Which thickness of a film with (11-20) faces gives Mg3Te2S (P3m1) the wanted electron affinity

Question: which thickness of a film with (11-20) faces brings the electron affinity of Mg3Te2S (P3m1) to 3.432 eV, within 0.009 eV? Method: PBEsol in VASP. Only 4.4, 6.5, 8.7 and 10.9 Å can be used as settings.

At 4.4 Å, the first result is 3.140 eV.

The first run sat at the edge of the available settings. It came out too low. Settings on only one side are left to try. The run with 8.7 Å gives 3.413 eV.

The last step went the right way but not far enough. The next run is at 10.9 Å, further on. It gives 3.435 eV.

The result meets the target within the tolerance. No further runs are needed.